For Zn3CdSe2S2 (P3m1), the task is to find the strain along [1-100] under uniaxial stress at which the uniaxial stress comes to -0.610 GPa, give or take 0.100 GPa. The runs were done with SevenNet-0+D3(BJ) in SevenNet 0.13.0. Keep in mind that we can only run the calculations at -2.4, -1.2, +1.2 and +2.4 %, so the answer has to be one of those settings.

A first run at +1.2 % gives 0.686 GPa. The current result is too high, and more stretching needs more tensile stress. Putting those two together, the next setting to try was -1.2 %. It gave -0.666 GPa. This is close enough to the target of -0.610 GPa, and the search ends after two runs. Exactly -0.610 GPa would lie at about -1.10 %, judging by interpolation between the runs.